LDA calculations in CP2K locate the strain along [0001] under uniaxial stress that gives Al5GaN6 (P3m1) a mean nearest-neighbour distance of 1.876 Å, within 0.001 Å. The available runs cover -2.4, -1.2, 0, +1.2 and +2.4 % and no settings in between.

The search begins at +2.4 %, which gives 1.888 Å. The current result is too high, and stretching a crystal usually moves its atoms apart. The search therefore tries +1.2 % next and obtains 1.885 Å. A linear estimate from the last two results points to roughly -2.4 %, so the next run goes to -2.4 %, the closest available setting, and returns 1.869 Å. The straight line through the two latest runs hits the target at about -0.8 %. We take -1.2 %, the nearest setting, and obtain 1.876 Å. That result meets the tolerance, and the search ends after four runs.